At what biaxial strain in the (100) plane does the mean nearest-neighbour distance of In6As5P (Cm) come to 2.638 Å within 0.001 Å? I determined this with MACE-MPA-0 calculations in MACE. The available runs cover -4.5, -3, -1.5 and 0 % and nothing in between.

My first calculation is at 0 %. It gives 2.646 Å. At this point the value was too high, and it is known that stretching a crystal usually moves its atoms apart. Following that, I tried -1.5 %, which gave 2.638 Å. That is within the tolerance, so I ended the search here after two runs.